Among 11 crystals of space group R3, I wanted one with a minimum direct gap of 2.80 eV, to within 0.10 eV. The minimum direct gap was calculated with AM05 in SIESTA 5.4.2 for one candidate at a time. All structures come from an earlier relaxation with PBEsol. I had the mean atomic mass for every candidate beforehand. Here it is:

| candidate | mean atomic mass (u) |
|---|---|
| AlGaIn2O6 | 42.23 |
| Hf3Si3N8 | 52.27 |
| Si3Pb3N8 | 58.42 |
| MgTiSb2S6 | 50.81 |
| AlGa2InO6 | 37.72 |
| Ti2FeRuO6 | 34.86 |
| Cd2SiSnO6 | 46.76 |
| ScAlGaInO6 | 35.25 |
| Si3Ge3N8 | 29.59 |
| Y3AlO6 | 38.97 |
| MgTiBi2S6 | 68.25 |

In earlier results for crystals of space group R3, the minimum direct gap is mostly smaller when the mean atomic mass is higher. This trend guides the choice. The first candidate is ScAlGaInO6, and its minimum direct gap comes out as 3.08 eV. Since the result is above the target, I picked AlGa2InO6, with a higher mean atomic mass of 37.72 u. Its result is 2.82 eV. This crystal fits the target within the tolerance, and I stopped the search after two runs.